# A wanted density among crystals that contain selenium

Target: a density of 6.2 g/cm³, within 0.1 g/cm³. Candidates: 12 crystals that contain selenium. I calculate them one by one with MACE-MPA-0+D3(BJ), in MACE.

Known mean atomic mass for all candidates:

| candidate | mean atomic mass (u) |
|---|---|
| SnSeS (P2_1/m) | 76.58 |
| WMo2Se3S3 (Cm) | 78.76 |
| Bi5SbTe8Se (Cm) | 151.10 |
| Mn2CuSbSe4 (Cm) | 76.38 |
| Zn2SeS (I-42m) | 60.45 |
| Al4TeSe2S (P3m1) | 53.19 |
| Mo4Se7S (R3m) | 80.72 |
| Mo2SeS3 (Pmc2_1) | 61.18 |
| Sb4Te3Se3 (P-1) | 110.68 |
| Hf2SeS3 (Cm) | 88.69 |
| SbAs3Te4Se2 (Pm) | 101.49 |
| YAlSe3 (R32) | 70.56 |

My choice follows earlier results for crystals that contain selenium, in which the density is mostly higher where the mean atomic mass is higher. Starting with Al4TeSe2S: 3.5 g/cm³. Too low a result was obtained, and the next candidate, Sb4Te3Se3, was picked for its higher mean atomic mass of 110.68 u. Its result is 6.3 g/cm³. So this is the one, and I stop here.